The search covers 10 crystals of three elements and seeks an elastic constant C33 of 132.61 GPa, within 10.00 GPa, using PBE in the unnamed code for one candidate after another. Each candidate already has a calculated mean nearest-neighbour distance from earlier work, listed here:

\begin{tabular}{lr}
\hline
candidate & mean nearest-neighbour distance (Å) \\
\hline
ZnCuS2 (P3m1) & 2.301 \\
MgBe3O4 (I-42m) & 1.708 \\
MgZnSe2 (R3m) & 2.510 \\
Hf2GeN4 (I-42d) & 1.933 \\
SiSnC2 (P6\_3mc) & 1.966 \\
SrPbCl4 (R-3m) & 3.048 \\
TaCrC2 (P4/mmm) & 2.168 \\
Al2CoPt (P4/mmm) & 2.546 \\
Zn6TeSe5 (P3m1) & 2.498 \\
ZnNiSe2 (R-3m) & 2.543 \\
\hline
\end{tabular}

In earlier results for crystals of three elements, the elastic constant C33 is mostly lower when the mean nearest-neighbour distance is larger. The candidates are chosen with this in mind.

The first candidate is Zn6TeSe5. Its elastic constant C33 is 106.25 GPa. That is too low, so the next candidate has a smaller mean nearest-neighbour distance: ZnCuS2, with a mean nearest-neighbour distance of 2.301 Å. It gives 129.64 GPa. This crystal is the one the search looks for, so the search stops here.